### Looking through films that contain antimony for a set value of minimum direct gap

The question is which of 14 films that contain antimony has a minimum direct gap of 1.742 eV, to within 0.050 eV. The minimum direct gap is calculated for one candidate at a time with PBEsol in the unnamed plane-wave code.

Values of mean nearest-neighbour distance already calculated for the candidates:

\begin{tabular}{lrrr}
\hline
candidate & crystal structure & film & mean nearest-neighbour distance (Å) \\
\hline
ZnSnSbAs(11-20) & R3m & 4.3 Å & 2.517 \\
AlGaInSb3(100) & Imm2 & 8.9 Å & 2.681 \\
GaHgSbTe(11-20) & R3m & 11.1 Å & 2.660 \\
In5Sb2P3(100) & Imm2 & 4.3 Å & 2.553 \\
RbSbF6(11-20) & R-3 & 7.7 Å & 2.023 \\
BSbO4(110) & I4\_1/amd & 8.9 Å & 1.589 \\
MgSb2O6(100) & P4\_2/mnm & 9.4 Å & 1.966 \\
Al4Sb3As(11-20) & R3m & 4.3 Å & 2.538 \\
Na3SbSe4(001) & I-43m & 11.1 Å & 2.692 \\
Sb4Te3Se3(010) & C2/m & 8.3 Å & 2.673 \\
ScGe2SbTe5(010) & Cm & 11.9 Å & 2.778 \\
Ga3SbAsP(11-20) & P3m1 & 8.1 Å & 2.423 \\
In2SbAs(110) & I-42d & 6.7 Å & 2.676 \\
SrCaCd4Sb4(010) & C2/m & 7.0 Å & 2.903 \\
\hline
\end{tabular}

For films that contain antimony, earlier data show a smaller minimum direct gap mostly accompanying a larger mean nearest-neighbour distance. That trend informs which candidate comes next. Starting with Al4Sb3As(11-20): 1.625 eV. Since that is too low, ZnSnSbAs(11-20) is run next for its smaller mean nearest-neighbour distance (2.517 Å). It gives 0.978 eV. With ZnSnSbAs(11-20) the value moved away from the target rather than towards it, which shows that mean nearest-neighbour distance is not the whole story. The search continues. Since that is too low, Ga3SbAsP(11-20) is run next for its smaller mean nearest-neighbour distance (2.423 Å). It gives 1.206 eV. The value falls short, so we pick MgSb2O6(100), with a smaller mean nearest-neighbour distance of 1.966 Å. Result: 1.759 eV. This is the crystal we were looking for, so the search stops here.